Tuning the volume per atom of SnO2 (rutile) by isotropic strain

At which isotropic strain does SnO2 (rutile) have a volume per atom of 13.73 Å³, to within 0.06 Å³? We address this with PBE calculations in the unnamed plane-wave code. Only the settings 0, +0.6, +1.2, +1.8, +2.4 and +3 % were available for the runs.

The starting point is 0 %. It gives 12.58 Å³. The value obtained so far is too low. Since a stretched lattice has more volume per atom, the search moves to +1.8 %. This run gives 13.27 Å³. Fitting a straight line to the last two runs points to about +3.00 %. We take +3 % as the nearest option. The result is 13.74 Å³. This is close enough to the target value of 13.73 Å³. The search therefore ends.